This search looks for the share of Os replaced by Ni at which the mean nearest-neighbour distance of AlOs (CsCl type) equals 2.483 Å, with a tolerance of 0.006 Å. The calculations are done with PBEsol in VASP 6.6.1. Calculations are available only at 0, 25, 50, 75 and 100 %.

Starting at 50 %, the calculation returns 2.545 Å. Since the value is too high and one run cannot indicate the direction, 75 % is tried next and gives 2.516 Å. The target has not yet been reached in this direction, so 100 %, further along, is tried next and gives 2.479 Å. This meets the tolerance. The search is complete. An interpolation between the runs places the exact value of 2.483 Å near 97.3 %.